This search looks for the pressure at which the Fermi velocity of Ti (bcc) hits 2.98 ×10⁵ m/s to within 0.03 ×10⁵ m/s, using WC as implemented in FLEUR MaX-R8.1. We did not relax the structures again here. They come from an earlier relaxation with PBE. Calculations can be done at 0, 5, 10 and 20 GPa, and at no other setting.

At 5 GPa the result is 3.11 ×10⁵ m/s. Above target. To learn which way the value moves, we run at 10 GPa as well and obtain 3.25 ×10⁵ m/s.

A linear estimate from the last two runs points to about 0.4 GPa. We run at the closest available setting, 0 GPa, and get 2.97 ×10⁵ m/s. That is close enough to 2.98 ×10⁵ m/s to count, so the search ends after three runs.